The search covers 12 crystals of four elements. The goal is a volume per atom within 0.90 Å³ of 11.20 Å³, computed with PBE in VASP for one candidate after another.

The following table gives the mean atomic mass, already known, for each candidate.

```
candidate           mean atomic mass (u)
Zn2PbSbP (P4mm)                       98
HfTaCN (P4/mmm)                       96
Cr6RhRuN2 (P4/mmm)                    54
TiAlCoIr (Pmmm)                       82
MgCu3Se2S2 (P3m1)                     55
CsBaI2Cl (P4/mmm)                    112
MgCd2Ag4Sn (R-3m)                    100
In3Ge2BiS8 (C222)                     68
LiMg6FeO8 (P4/mmm)                    21
AlIn4SbP4 (Cm)                        73
Pt2PbTeS2 (P-4m2)                    132
Cd4Sb6ICl (C2)                       112
```

In earlier results on crystals of four elements, the volume per atom was mostly larger for those with a higher mean atomic mass. This trend guides the choice.

The first candidate is AlIn4SbP4, with a volume per atom of 26.94 Å³. Since the value exceeds the target, we pick LiMg6FeO8, with a lower mean atomic mass of 21 u. Its result is 9.45 Å³. This is too low, so the next candidate has a higher mean atomic mass: Cr6RhRuN2, at 54 u. It gives 11.04 Å³. Cr6RhRuN2 gives 11.04 Å³ and thus meets the target of 11.20 Å³.